# Adjustment of strain along [100] under uniaxial stress to reach the required transverse strain of AlGa2BAs4 (Pm)

For AlGa2BAs4 (Pm), the strain along [100] under uniaxial stress was sought at which the transverse strain equalled 0.27 % to within 0.05 %. All runs used GFN1-xTB in tblite. Runs were restricted to -1.5, -0.75, +0.75 and +1.5 %.

At −1.5 %, the initial run yielded 0.53 %. It was known that a crystal that is stretched in one direction usually shrinks across it. As the current value was too high, the search moved to +0.75 %, which gave −0.25 %. A straight-line estimate through the last two results gave roughly −0.75 %. Rounded to the nearest available setting, −0.75 %, this yielded 0.26 %. This satisfied the target value, 0.27 %, within the tolerance. The search was stopped after three runs.